### Searching crystals that contain selenium for a specified Young's modulus

This search looks for a crystal with a Young's modulus of 38 GPa, within 1 GPa, among 10 crystals that contain selenium. Each candidate is calculated separately with r2SCAN+D4 as implemented in the unnamed code. The candidates and their formation energy, known from earlier calculations, are as follows.

```
candidate   structure  formation energy (eV/atom)
InCuSe2      P6_3/mmc                       -0.37
In2SeS          P-6m2                       -0.71
In2SeS          P-3m1                       -0.71
Zn3CdSe4        I-42m                       -0.61
Al4TeSe2S        P3m1                       -0.74
Al2TeSe         P-6m2                       -0.60
AlGaTeSe         P3m1                       -0.57
Ga2SeS          P-6m2                       -0.75
Ga3InSe2S2       P3m1                       -0.72
CsSe2O6         Fd-3m                       -0.77
```

The selection relies on a trend seen in earlier results for crystals that contain selenium: a higher formation energy mostly accompanies a lower Young's modulus.

The search begins with Ga3InSe2S2, which gives 47 GPa.

This is above the target, so a crystal with a higher formation energy is taken next: In2SeS (P-6m2), with a formation energy of -0.71 eV/atom. It gives 38 GPa.

The result agrees with the target of 38 GPa within the tolerance, and this crystal is therefore the one that was sought.